The question here is which of 11 crystals that contain indium has a band gap of 0.377 eV, within 0.030 eV. The band gap is calculated with PBE in GPAW, one candidate at a time. For every candidate the mean atomic mass is already available, as shown in the following table.

```
candidate,structure,mean atomic mass (u)
Ga2InP3,R3,57.86
NaMn2InS4,I-42m,46.99
In3Au2Pd,R3m,140.80
InSb3Te4Se2,Cm,114.84
Y2In3BAs6,Cm,81.88
LiZr2InNi,Cmmm,72.58
In4SbAs2P,P-42m,95.23
InAgAuPd,P3m1,131.52
In2TeS,P2/m,97.32
Al2InSbAs2,P3m1,73.40
Y4Sc2InBN8,Pm,42.70
```

The choice was guided by earlier results for crystals that contain indium, where those with a higher mean atomic mass mostly had a smaller band gap.

I started with InSb3Te4Se2, which gave 0.146 eV.

That is too low, so the next candidate has a lower mean atomic mass: In2TeS, with 97.32 u. It gave 0.386 eV.

That matches the target of 0.377 eV within the tolerance, so this is the crystal I was looking for. It took two runs to find it.